Using AM05 in VASP 6.6.1, we calculate the volume per atom of 15 crystals of three elements one at a time until one reaches 22.12 Å³, within 0.70 Å³.

For each candidate, the mean atomic mass is known in advance, as the following table shows.

| candidate | mean atomic mass (u) |
|---|---|
| Ti4C3N (R-3m) | 30.19 |
| Ta3NbC4 (P2/c) | 85.47 |
| AlGaSe3 (Cm) | 66.72 |
| Sc3Al2N5 (R-3m) | 25.89 |
| LaYN2 (P4/mmm) | 63.96 |
| Pb7Se3S4 (R-3m) | 129.68 |
| ZnRh2Ge3 (Fmm2) | 81.52 |
| MgMoN2 (P6_3/mmc) | 37.07 |
| NbInO4 (P-4m2) | 45.29 |
| ZrSiO4 (F-43m) | 30.55 |
| HgPdPb4 (I422) | 189.30 |
| Zn3Te2Se (P3m1) | 88.39 |
| Zn3Te2S (C222) | 80.57 |
| AlCuIr (P3m1) | 94.25 |
| CaLiPb (P-6m2) | 84.74 |

Among crystals of three elements, a higher mean atomic mass has mostly gone together with a larger volume per atom in earlier results. This trend, which we apply only within crystals of three elements, guides our choice.

The search starts with LaYN2, for which the result is 16.27 Å³. That is too low, so the next candidate should have a higher mean atomic mass: Zn3Te2Se, with 88.39 u, which gives 26.33 Å³. A linear estimate based on the last two results gives a mean atomic mass of about 78.17 u, and Zn3Te2S, with 80.57 u, is closest among the remaining candidates. Its result is 25.03 Å³. The value is too high. A lower mean atomic mass should help, so we take AlGaSe3, whose mean atomic mass is 66.72 u, and obtain 22.29 Å³. This is the crystal we were looking for, so the search ends here after four runs.